The question is at which biaxial strain in the (100) plane the minimum optical phonon frequency of BaSrF4 (P4/mmm) reaches 102.9 cm⁻¹, within 0.5 cm⁻¹. This can be answered with calculations using PBE in VASP 6.6.1. Runs can be set up at -1, 0, +1 and +2 %, but not at any setting other than these.

A first run at 0 % comes out at 101.9 cm⁻¹.

This is too low. One run does not show which direction to move in, so the second run is at +2 %, giving 94.2 cm⁻¹.

That step went the wrong way. On the other side, at -1 %, the calculation gives 103.2 cm⁻¹.

That counts as a match for the target, and the search is finished after three runs.

Exactly 102.9 cm⁻¹ would lie at about -0.77 %, judging by interpolation between the runs.

To keep track, this table collects each run mentioned above in chronological order.

| strain (%) | min. optical phonon at Γ (cm⁻¹) |
|---|---|
| 0 | 101.9 |
| 2 | 94.2 |
| -1 | 103.2 |